**Picking a candidate from crystals that contain sulfur by minimum direct gap**

We are looking among 11 crystals that contain sulfur for one with a minimum direct gap of 2.79 eV, give or take 0.09 eV. Candidates are calculated one by one with HSE06@PBE in GPAW. Before these calculations, the structures were relaxed with a different method, r2SCAN. We already have the mean atomic mass for all candidates, as shown in the table.

```
candidate	structure	mean atomic mass (u)
Zn2Cd4Se5S	P3m1	83.9
GaCdS2Cl	P2/m	56.3
CdHgS2	Pmn2_1	94.3
Mg2ZnSe2S	Cmc2_1	50.7
MgZnS2	Cm	38.5
CdHg5S6	P1	109.0
Cd6Se5S	Cm	91.8
MgZn3S4	Pm	43.6
ZnS	NiAs type	48.7
MgCd2S3	P6_3mc	57.6
Ag3SCl	R3	78.2
```

The choice is guided by earlier results for crystals that contain sulfur, where a higher mean atomic mass usually came with a smaller minimum direct gap. We start with Ag3SCl. Its minimum direct gap is 1.90 eV. We fell short, so the next pick has a lower mean atomic mass. That is GaCdS2Cl, with 56.3 u, giving 1.52 eV. GaCdS2Cl moved us further from the target, contrary to the rule of thumb. So mean atomic mass alone does not decide it, and we continue. We fell short, so the next pick has a lower mean atomic mass. That is MgZn3S4, with 43.6 u, giving 3.53 eV. From the last two runs, a linear estimate suggests a mean atomic mass near 48.3 u. ZnS is closest among the rest at 48.7 u, and it comes out at 2.81 eV. So this is the one, and the search ends here.